The task is to find which of 9 crystals that contain arsenic has an estimated Vickers hardness of 8.36 GPa, within 0.09 GPa. The estimated Vickers hardness is computed with PET-OMat-S in UPET, one candidate at a time.

From earlier calculations, the bulk modulus of each candidate is already known:

```json
[
  {"candidate": "In4As3P", "structure": "I-42m", "bulk modulus (GPa)": 50.28},
  {"candidate": "Ga2InSb2As", "structure": "Imm2", "bulk modulus (GPa)": 45.39},
  {"candidate": "Ga2InAsN2", "structure": "P3m1", "bulk modulus (GPa)": 94.26},
  {"candidate": "In5Sb2As2P", "structure": "R3m", "bulk modulus (GPa)": 43.17},
  {"candidate": "Ga6Sb3AsP2", "structure": "P31m", "bulk modulus (GPa)": 53.53},
  {"candidate": "In3AsP2", "structure": "P-4m2", "bulk modulus (GPa)": 54.20},
  {"candidate": "In4SbAsP2", "structure": "Pmm2", "bulk modulus (GPa)": 48.17},
  {"candidate": "Al5As4P", "structure": "R3m", "bulk modulus (GPa)": 70.28},
  {"candidate": "Al4In4AsN7", "structure": "P3m1", "bulk modulus (GPa)": 124.58}
]
```

In earlier results for crystals that contain arsenic, candidates with a higher bulk modulus mostly showed a higher estimated Vickers hardness. That trend guides the selection here.

We start with In5Sb2As2P. It gives 3.20 GPa. The result falls short, so we pick Al4In4AsN7, with a higher bulk modulus of 124.58 GPa. Its result is 8.32 GPa. This crystal falls within the tolerance of the target, so the search ends with it.